## Solution sheet: biaxial strain in the (110) plane and the density of Zr3HfO8 (I-42m)

The target is a density of 7.430 g/cm³ for Zr3HfO8 (I-42m), within 0.010 g/cm³. The setting to vary is the biaxial strain in the (110) plane. Each run uses PET-OMAD-S in UPET 0.3.1. We can run the calculation at -1.6, -0.8, 0, +0.8 and +1.6 % only.

The calculation at -0.8 % comes first. It gives 7.351 g/cm³. At this point the value is too low. The next setting follows from a known fact: stretching a crystal usually lowers its density. So we take -1.6 %. This gives 7.426 g/cm³. The result is close enough to 7.430 g/cm³. The search ends after two runs.